Among 13 crystals of space group C2/m that contain oxygen, a crystal with a transverse speed of sound of 4.9 km/s, within 0.1 km/s, is sought. Each transverse speed of sound comes from a MACE-MPA-0 calculation in MACE, done one candidate after another.

For the candidates, earlier calculations provide the volume per atom listed here.

| candidate | volume per atom (Å³) |
|---|---|
| Mg4ZnO5 | 9.738 |
| LiCu7O4 | 13.079 |
| MnFeS2O8 | 12.774 |
| LiLa3Au2O6 | 19.203 |
| Ca2TaBiO6 | 14.369 |
| InAg7O4 | 19.020 |
| Sr2HfRuO6 | 13.270 |
| MgZn6O7 | 10.111 |
| SiGe2SnO8 | 9.917 |
| Na2CrInO4 | 11.926 |
| Li2GaInO4 | 10.316 |
| V2Cd2O7 | 14.961 |
| LaY5Ta2O14 | 13.768 |

For crystals of space group C2/m that contain oxygen, earlier results indicate that the transverse speed of sound is mostly lower where the volume per atom is larger, which informs the choice of candidate.

For the first candidate, MgZn6O7, the result is 3.4 km/s. Since the result is too low, Mg4ZnO5 is chosen for its smaller volume per atom (9.738 Å³). It gives 4.9 km/s. After two runs, the search ends with Mg4ZnO5, whose result of 4.9 km/s meets the target of 4.9 km/s.